# Tuning the change in volume per atom of InNi2 (P6_3/mmc) by pressure

This search looks for the pressure at which InNi2 (P6_3/mmc) has a change in volume per atom of −1.8 %, within 0.1 %. Each run uses r2SCAN in VASP 6.6.1. Runs are available only at 1.5, 3, 4.5 and 6 GPa.

The first setting is 4.5 GPa. It gives −2.7 %. The result is too low. To learn the direction, a second run is made at 6 GPa. It gives −3.5 %. The last two runs, joined by a straight line, point to about 2.8 GPa. The next run is at 3 GPa, the nearest setting. It gives −1.8 %. This is within the tolerance of the target, so the search stops.